Tuning the density of states near the Fermi level of AuPt3 (Cmmm) by share of Pt replaced by Ag

Target: a density of states near the Fermi level of 0.91 states/eV per atom for AuPt3 (Cmmm), within 0.03 states/eV per atom. The setting varied is share of Pt replaced by Ag, and the density of states near the Fermi level is calculated with RPBE using SIESTA. Relaxation of the crystal structures had been carried out with PBEsol beforehand. Runs are available only at 0, 4.17, 8.33 and 16.67 %.

At 8.33 %, the starting point, the result is 0.99 states/eV per atom. Too high. With only one point the direction is unclear, so 0 % was tried next, giving 1.06 states/eV per atom. A straight line through the last two runs reaches the target at about 17.8 %. The nearest available setting is 16.67 %, which gives 0.82 states/eV per atom. Result of the search: no setting found. The target, 0.91 states/eV per atom, falls between the values for the neighbouring settings 8.33 % and 16.67 %, and neither is close enough. 8.33 % is nearer, at 0.99 states/eV per atom. Interpolating linearly, the target would be reached at about 12.3 %.